Among 10 crystals of space group P-6m2 that contain vanadium, a crystal with an elastic constant C11 of 125 GPa, within 10 GPa, was sought by calculating the elastic constant C11 of one candidate after another with SevenNet-0 in SevenNet.

The table below lists the candidates together with their formation energy, taken from earlier calculations.

```
candidate  formation energy (eV/atom)
Hf2V                           0.2406
VW2N3                         -0.5220
V2W3C5                        -0.2210
VCr2N3                        -0.6828
TiV2CN2                       -0.8933
Ti2V                           0.0936
VMnZnAl9                      -0.1394
Zr2V                           0.3087
TaVN2                         -0.9148
TaVCN                         -0.6893
```

For crystals of space group P-6m2 that contain vanadium, earlier calculations indicate that the elastic constant C11 is mostly lower where the formation energy is higher. The search made use of this.

The first candidate is Ti2V, whose elastic constant C11 comes out as 152 GPa. As the value is above the target, Hf2V is chosen next for its higher formation energy of 0.2406 eV/atom, and it gives 136 GPa. The value being too high, the search turns to Zr2V, which has a higher formation energy (0.3087 eV/atom). Its calculated value is 124 GPa. Its result meets the target of 125 GPa within the tolerance, which identifies it as the crystal sought.